**Search for a specified mean nearest-neighbour distance among crystals of space group P4_2nm**

Among 10 crystals of space group P4_2nm, a crystal with a mean nearest-neighbour distance of 1.32 Å within 0.03 Å is sought. The mean nearest-neighbour distance is obtained for one candidate after another from PBEsol calculations in VASP. The mean atomic mass of each candidate is already known and is listed below.

| candidate | mean atomic mass (u) |
|---|---|
| ZrCuMoO6 | 38.5 |
| ZrCuWO6 | 48.3 |
| TaNbMnO6 | 47.2 |
| TiNbAlO6 | 29.3 |
| ZrCuTeO6 | 42.0 |
| MgTaNbO6 | 43.8 |
| MgB2H8 | 4.9 |
| TaNbZnO6 | 48.4 |
| TaNbGeO6 | 49.2 |
| CdB2H8 | 12.9 |

Within crystals of space group P4_2nm, earlier results show a larger mean nearest-neighbour distance for most of those with a higher mean atomic mass. This serves as a guide in choosing among the candidates.

1. Starting with ZrCuTeO6, the calculation yields a mean nearest-neighbour distance of 1.97 Å.
2. The result lies above the target, so MgB2H8 is taken next because of its lower mean atomic mass of 4.9 u. It gives 1.30 Å.

The search is therefore complete, with this crystal as the result after two runs.